ZnCdSe2 (Cm): setting the electron affinity by thickness of a film with (010) faces

Using VASP with PBEsol, we look for the thickness of a film with (010) faces at which the electron affinity of ZnCdSe2 (Cm) comes to 3.6 eV, to within 0.1 eV. At settings other than 4.1, 6.2, 8.3 and 10.3 Å, no runs can be done.

Starting at 6.2 Å yields 3.9 eV.

One point cannot show which way lowers the value, so a second run is made at 4.1 Å: 3.6 eV. The target of 3.6 eV is met within the tolerance, and the search is complete after two runs.